Which of the 10 crystals that contain titanium reaches a formation energy of −3.2847 eV/atom, within 0.0800 eV/atom, follows from calculations with SevenNet-0 in SevenNet, run for one candidate at a time. Earlier calculations provide the mean nearest-neighbour distance of every candidate. The table shows these values.

| candidate | mean nearest-neighbour distance (Å) |
|---|---|
| Hf2TiN3 (I4/mmm) | 2.1841 |
| ZrTi2N3 (I4/mmm) | 2.1186 |
| TiSiGe2N4O2 (P1) | 1.7500 |
| ZrHfTi2N4 (P4mm) | 2.1122 |
| LaLuTi2O6 (I-42m) | 2.0852 |
| Zr2HfTiO8 (P-4m2) | 2.0476 |
| Ti6C5N (P-3m1) | 2.1494 |
| TiCo2 (cubic Laves) | 2.4868 |
| Ba2SrTi3O9 (P4mm) | 2.0822 |
| Sr2TiPbO6 (I4/m) | 2.1275 |

Earlier results for crystals that contain titanium show that those with a larger mean nearest-neighbour distance mostly have a higher formation energy. This guides the choice of candidates.

Starting with TiCo2, the search obtains −0.3553 eV/atom. Too high. A candidate with a smaller mean nearest-neighbour distance follows, namely Ba2SrTi3O9 at 2.0822 Å, and yields −3.1519 eV/atom. By a linear estimate, the target corresponds to a mean nearest-neighbour distance of about 2.0630 Å. Of the candidates left, Zr2HfTiO8 with 2.0476 Å comes closest and returns −3.2532 eV/atom. The search ends here, after three runs, with this crystal as the answer.